Finding the strain along [010] under uniaxial stress at which ZrHf3O8 (Amm2) reaches a chosen volume per atom

Calculations with PET-OMAD-S in UPET 0.3.1 are used to find out which strain along [010] under uniaxial stress brings the volume per atom of ZrHf3O8 (Amm2) to 10.838 Å³, to within 0.004 Å³. It should be kept in mind that runs are possible only at -2.4, -1.6, -0.8 and 0 %.

A first run is made at -1.6 %, and it gives 10.863 Å³.

Because stretching a crystal usually gives it more volume, and the value at this point is too high, it makes sense to move to -2.4 %. This run gave 10.836 Å³.

This result is close enough to the target of 10.838 Å³, and the search stops after two runs.